The question is which of 8 crystals of space group P-4m2 that contain phosphorus reaches a band gap of 0.8 eV, with a tolerance of 0.1 eV. HSE06 calculations in VASP test one candidate at a time. Each candidate comes with a known mean atomic mass:

<table>
<tr><th>candidate</th><th>mean atomic mass (u)</th></tr>
<tr><td>In3CuP2Te2</td><td>90.6</td></tr>
<tr><td>B2PN</td><td>16.7</td></tr>
<tr><td>Ga3CuP2Te2</td><td>73.7</td></tr>
<tr><td>Ga2SbP</td><td>73.0</td></tr>
<tr><td>In2BiP</td><td>117.4</td></tr>
<tr><td>In3AuP2Te2</td><td>107.3</td></tr>
<tr><td>B2SbP</td><td>43.6</td></tr>
<tr><td>LiIn3P2Te2</td><td>83.6</td></tr>
</table>

Earlier results for crystals of space group P-4m2 that contain phosphorus show that those with a higher mean atomic mass mostly have a smaller band gap, and this guides the choice.

First up is In2BiP, with a result of 0.0 eV.

The result is too low. Next is Ga2SbP, whose mean atomic mass is lower at 73.0 u, and it gives 0.8 eV.

Its result matches the target of 0.8 eV within the tolerance, and the search stops after two runs.